Determination of the biaxial strain in the (001) plane at which ZrTiO4 (Cmmm) attains a specified volume per atom

At what biaxial strain in the (001) plane does the volume per atom of ZrTiO4 (Cmmm) reach 11.690 Å³, within 0.010 Å³? Calculations with rigid-ion Morse in LAMMPS are used to answer this. The available runs are limited to the settings -0.5, 0, +0.5 and +1 %.

Starting at 0 %, one obtains 11.613 Å³.

The value so far is too low. Since stretching a crystal usually gives it more volume, the next setting is +1 %, which gives 11.770 Å³.

A straight line through the last two runs reaches the target at about +0.49 %. The nearest available setting, +0.5 %, gives 11.691 Å³.

This falls within the tolerance of the target, so the search ends.